We have 11 crystals that contain sulfur and want the one whose volume per atom is 17.93 Å³, within 0.40 Å³. Each candidate gets its own PBE calculation in the unnamed plane-wave code, one after another. To guide the choice, this is the mean atomic mass of every candidate, already known:

| candidate | structure | mean atomic mass (u) |
|---|---|---|
| LaSc3S | Pm-3m | 61 |
| Be2S | P6/mmm | 17 |
| LiBeS3 | P4mm | 22 |
| Zr2SeS2 | P-6m2 | 65 |
| BiS4 | P4/mmm | 67 |
| Cd4SeS3 | P-43m | 78 |
| Zn4S3O | I-42m | 47 |
| MgCdS4 | P4/mmm | 44 |
| Sr2CuSO2 | P4/mmm | 50 |
| Zr3S2 | I4/mmm | 68 |
| Sb2S5 | R-3m | 58 |

For crystals that contain sulfur, earlier results show that the mean atomic mass and the volume per atom mostly rise together, with a higher mean atomic mass going along with a larger volume per atom, and that guides the search. First up is Be2S, which gives 11.74 Å³. We're below the target, so we pick MgCdS4, whose mean atomic mass of 44 u is higher. That gives 23.16 Å³. We're above the target, so we pick LiBeS3, whose mean atomic mass of 22 u is lower. That gives 17.90 Å³. That matches the target of 17.93 Å³, so this is the crystal the search was after.